Let us find the pressure at which VNi3 (I4/mmm) reaches a volume per atom of 10.92 Å³, to within 0.04 Å³. We try settings one at a time, calculating each with VASP 6.6.1 at the PBE level. The available settings are limited to 0, 4, 8 and 16 GPa.

We start at 0 GPa. The result is 11.23 Å³. The current value is too high, and pressure lowers the volume per atom. Both together point to 8 GPa as the next setting. Running it gives 10.85 Å³. With the target between the values at 0 GPa and 8 GPa, we choose 4 GPa next. This gives 11.03 Å³. The target of 10.92 Å³ lies between the results for 4 GPa and 8 GPa, which are neighbours among the available settings, but neither result is within the tolerance. The closest is 8 GPa, with 10.85 Å³. A straight line between the two results would reach the target at about 6.4 GPa.